To find the thickness of a film with (11-20) faces that brings the minimum direct gap of GaBN2 (P3m1) to 2.125 eV, within a tolerance of 0.010 eV, a sequence of PBEsol calculations was run with Quantum ESPRESSO. Because runs can be performed only at 4.3, 5.7, 7.2 and 8.6 Å, the discussion that follows is confined to these settings.

The first run, at 4.3 Å, gives 1.575 eV. A value that is too low at the very end of the range leaves only the settings on one side to be tried, and the search accordingly moved to 7.2 Å, where the result was 2.121 eV. This lies within the tolerance, and the search ended there.